Effect of biaxial strain in the (010) plane on the density of MnSnBi (Fmmm)

The question is at which biaxial strain in the (010) plane the density of MnSnBi (Fmmm) reaches 9.60 g/cm³, within 0.02 g/cm³. We answer it with MACE-MPA-0 calculations in MACE 0.3.16. Keep in mind that the calculations are available at -2.25, -1.5, -0.75 and 0 % and at no other settings.

The first run, at 0 %, gives 9.48 g/cm³.

The current value is too low, and stretching a crystal usually lowers its density. This points to -0.75 % as the next setting. The run gives 9.59 g/cm³. This falls inside the tolerance, so no further runs are needed. In total the search took two runs.